# Finding the biaxial strain in the (0001) plane that gives ScAl2GaN4 (P3m1) a target density

The task was to determine at which biaxial strain in the (0001) plane ScAl2GaN4 (P3m1) has a density of 4.080 g/cm³ to within 0.008 g/cm³. I answered it with PBEsol runs in VASP. Calculations can be carried out at -1.5, -0.75, 0, +0.75 and +1.5 % and at no other setting.

I started at 0 % and obtained 4.020 g/cm³. The last value was too low. Because stretching a crystal usually lowers its density, I chose −1.5 % for the next run, and it gave 4.100 g/cm³. With the target between −1.5 % and 0 %, the next run was at −0.75 %. The result was 4.059 g/cm³. This search stops without a setting that meets the tolerance. The target of 4.080 g/cm³ falls between the results of the adjacent settings −1.5 % and −0.75 %, and neither is close enough. The best available is −1.5 %, which gave 4.100 g/cm³. A linear estimate between them places the target at about −1.13 %.